From 15 crystals of three elements, a crystal is to be identified whose mean nearest-neighbour distance is 2.378 Å, within 0.030 Å. The mean nearest-neighbour distance is obtained one candidate at a time from PBEsol calculations in GPAW 26.7.0. The mean atomic mass is known for every candidate and is given in the following table.

\begin{tabular}{lr}
\hline
candidate & mean atomic mass (u) \\
\hline
TiAuPd (Cmme) & 117.1 \\
AuRuGe2 (Pmn2\_1) & 110.8 \\
Zn2CrGe2 (Imm2) & 65.6 \\
AlGaAg (R-3m) & 68.2 \\
Hf2SiO (R-3m) & 100.3 \\
GaIn7Sb8 (P-4m2) & 115.5 \\
ZrNbC2 (P3m1) & 52.0 \\
B2SbAs (Cm) & 54.6 \\
CaBe2As2 (P-3m1) & 41.6 \\
CoPtSn4 (P4/mmm) & 121.5 \\
AlCuSn (Fmmm) & 69.7 \\
WSiGe (I4mm) & 94.9 \\
La3CI5 (P-1) & 118.1 \\
NaLaCu10 (P6/mmm) & 66.4 \\
TaSi5C6 (P3m1) & 32.8 \\
\hline
\end{tabular}

The choice is guided by earlier results for crystals of three elements: where the mean atomic mass is higher, the mean nearest-neighbour distance is mostly larger as well. The first candidate is AuRuGe2, whose mean nearest-neighbour distance comes out as 2.478 Å. As the value exceeds the target, the next candidate should have a lower mean atomic mass. This is Hf2SiO, at 100.3 u, which gives 2.395 Å. The result matches the target of 2.378 Å within the tolerance, so this crystal is the one looked for, found after two runs.